Locating a crystal with a given band gap among crystals that contain indium

Using HSE06 in VASP, we calculate the band gap of 12 crystals that contain indium one at a time until one comes to 1.99 eV, within 0.10 eV. The crystal structures had been relaxed beforehand with a different method, PBE. For each candidate the mean atomic mass is known in advance, as shown in the following table.

```
candidate           mean atomic mass (u)
GaIn5As6 (Cm)                      91.11
InCuSe2 (Pmn2_1)                   84.08
ScInN2 (R-3m)                      46.95
AlIn2SbAs2 (I-4m2)                 88.04
Y2ScInN4 (Cm)                      49.20
Ga3InN4 (P3m1)                     47.50
Sc4InN5 (C2/m)                     36.47
In5AsP3N (Cm)                      75.60
In2CuAgSe2S2 (C2)                  77.89
GaInAsP (Pmc2_1)                   72.61
ScIn3O6 (R-3)                      48.54
In2Ge2O7 (C2/m)                    44.26
```

We choose with a rule drawn from earlier results for crystals that contain indium: a higher mean atomic mass mostly means a smaller band gap.

1. We calculate InCuSe2 first and obtain 0.00 eV.
2. The value is below the target, so we turn to a crystal with a lower mean atomic mass. For ScIn3O6, at 48.54 u, the result is 3.37 eV.
3. To bring the value down, we pick GaInAsP, whose mean atomic mass of 72.61 u is higher. This yields 1.13 eV.
4. That is too low, so next we take a crystal with a lower mean atomic mass: Y2ScInN4, whose mean atomic mass is 49.20 u. It gives 2.04 eV.

That matches 1.99 eV within the tolerance, so this crystal is the one sought, found after four runs.